We determine the strain along [111] under uniaxial stress for which the minimum direct gap of ZnGa2O4 (spinel) equals 2.514 eV within 0.010 eV, and we do so by running AM05 calculations in Quantum ESPRESSO. Before these calculations, we relax the crystal structures with PBEsol. For this question, the available settings are 0, +1.2, +2.4 and +3.6 %, and we cannot compute any values in between.

We begin with a run at +3.6 %, which gives 2.415 eV.

I start at one end of the range, and the result falls short. This leaves settings on one side only. With +1.2 %, the value becomes 2.606 eV.

We fit a straight line to the last two runs and find the target at roughly +2.4 %. Running at +2.4 %, the nearest available setting, gives 2.515 eV.

This lies within the tolerance of the target, so the search ends after three runs.